**The density of crystals of three elements: locating a target value**

Which of the 14 crystals of three elements has a density of 16.52 g/cm³? A result within 0.40 g/cm³ is accepted, and the density is obtained for each candidate separately from PET-OMAD-S calculations in UPET.

Values of mean atomic mass, already available for all candidates, are listed here.

```
candidate                   mean atomic mass (u)
CsRbCl2 (P-3m1)                            72.32
HfTiS2 (Imm2)                              72.62
NiSbS (P2_13)                              70.84
RbSnBr3 (cubic perovskite)                 88.78
Rb2SeBr6 (Fm-3m)                           81.04
Zr5Hf3N8 (P-6m2)                           68.98
Cu3BrCl2 (I4/mmm)                          56.91
Al3AsP2 (P3m1)                             36.30
AuPdPb4 (I422)                            188.70
TaAlOs2 (Heusler)                         147.10
Li2PdBr4 (P4/mmm)                          62.85
Zn2SO (P4/mmm)                             44.70
In4Sb3P (Cm)                              106.94
RbK3F4 (Pm-3m)                             34.84
```

For crystals of three elements, earlier results indicate that the density is mostly higher where the mean atomic mass is higher. This trend is used in choosing the next candidate.

The first candidate chosen is HfTiS2. Its density is calculated as 7.73 g/cm³. The value lies below the target. A candidate with a higher mean atomic mass is therefore needed, and TaAlOs2, with 147.10 u, is calculated, giving 16.68 g/cm³. This result is within the tolerance of the target, so the search among the crystals is complete.